The task is to find, among 12 crystals that contain hydrogen, one with a maximum zone-centre phonon frequency without LO shift of 931.02 cm⁻¹ within 100.00 cm⁻¹. Candidates are calculated one after another using MACE-MPA-0 in MACE. The following table gives the mean nearest-neighbour distance for each candidate, as found in earlier calculations.

| candidate | structure | mean nearest-neighbour distance (Å) |
|---|---|---|
| CsAsH2O4 | P2_1 | 1.5045 |
| KErZnH6 | P3m1 | 1.9320 |
| RbMgHBr2 | Pmmm | 2.5947 |
| LaH2 | fluorite | 2.4329 |
| MgFeSn2H6 | Amm2 | 1.6557 |
| Mg2SiH2O5 | Imm2 | 1.4744 |
| GdYH2O4 | Pm | 1.6369 |
| Cu2H2SO | Pm | 1.4815 |
| Na3NbH6O7 | R3 | 1.4824 |
| NaP2HO6 | R32 | 1.7206 |
| AlTlH4 | I-4m2 | 1.8349 |
| HfTiFe2H2 | Amm2 | 1.8707 |

In earlier results for crystals that contain hydrogen, crystals with a larger mean nearest-neighbour distance have usually had a lower maximum zone-centre phonon frequency without LO shift. The search makes use of this trend. For KErZnH6, the first candidate, the calculated maximum zone-centre phonon frequency without LO shift is 1438.57 cm⁻¹. This is too high, so the next candidate should have a larger mean nearest-neighbour distance: LaH2, with 2.4329 Å. It gives 990.54 cm⁻¹. As this falls within the tolerance, the search ends with this crystal, after two runs in total.